Which of 10 crystals of space group Pmm2 attains a minimum direct gap of 0.6 eV, within a tolerance of 0.1 eV? Candidates are calculated in turn, at the PBEsol level in CP2K 2026.2. For each candidate the formation energy has been computed before, and the results are set out here.

```
candidate    formation energy (eV/atom)
Hf2PdPtSiGe                       -0.97
Al4SbAsP2                         -0.40
HfTi2Pb3O9                        -2.51
ZrHf2SiO8                         -3.13
ZrHf2GeO8                         -3.02
BaSn2PbO6                         -1.77
KLaSn2O6                          -2.02
Zr2PdPtSiGe                       -0.95
Ti2PdPtSiGe                       -0.82
BaZr2SnO6                         -2.93
```

Which candidate to try is decided with reference to crystals of space group Pmm2, for which earlier work shows that a higher formation energy is mostly accompanied by a smaller minimum direct gap.

We begin with Zr2PdPtSiGe, which gives 1.0 eV. The value lies above the target, and Al4SbAsP2, whose formation energy of -0.40 eV/atom is higher, is tried next. The result is 0.6 eV. As the value lies within the tolerance of the target, this crystal is the one sought, found after two runs.